A target effective hole mass among crystals of three elements

The task is to find which of 16 crystals of three elements has an effective hole mass of 0.83 mₑ, within 0.05 mₑ. The effective hole mass is calculated for one candidate at a time, with LDA (VWN) in FLEUR MaX-R8.1. The calculations use crystal structures that had already been relaxed with another method, PBEsol.

Each candidate has already had its minimum direct gap calculated, and these earlier results are summarised below.

```
candidate                  minimum direct gap (eV)
Al2InP3 (P3m1)                                 1.7
ZrSiC2 (R3m)                                   1.0
NaLiSe (P4/nmm)                                2.3
HfSi5N8 (F-43m)                                3.3
BaMg2Sb2 (P-3m1)                               1.5
GaAlP2 (P3m1)                                  1.5
SrIF (P4/nmm)                                  4.1
MgBeSe2 (R-3m)                                 1.4
ScAlO3 (P6_3/mmc)                              3.2
YAlN2 (P4/mmm)                                 0.5
AgAu3O2 (R-3m)                                 1.1
AlBi3O6 (R3)                                   2.3
CsPbI3 (cubic perovskite)                      1.2
Mg3Se2S (P3m1)                                 2.4
NbCu3S4 (P-43m)                                2.1
YAlO3 (Imma)                                   4.3
```

Since earlier results for crystals of three elements show that a larger minimum direct gap mostly comes with a larger effective hole mass, we choose the next candidate with this in mind.

The first candidate is NbCu3S4, whose effective hole mass comes out at 0.74 mₑ.

The result is too low, so we pick NaLiSe, which has a larger minimum direct gap of 2.3 eV. Its calculation gives 0.72 mₑ.

This goes against the rule of thumb, since NaLiSe lands further from the target. Other things than the minimum direct gap matter too, and the search carries on. Since the result is below the target, we turn to a crystal with a larger minimum direct gap, namely Mg3Se2S (2.4 eV). It gives 0.56 mₑ.

Contrary to the rule of thumb, Mg3Se2S takes us further from the target. The minimum direct gap evidently does not decide everything, and we go on from here. Since the result is below the target, we turn to a crystal with a larger minimum direct gap, namely ScAlO3 (3.2 eV). It gives 0.83 mₑ.

We have therefore found the crystal in question and can stop here.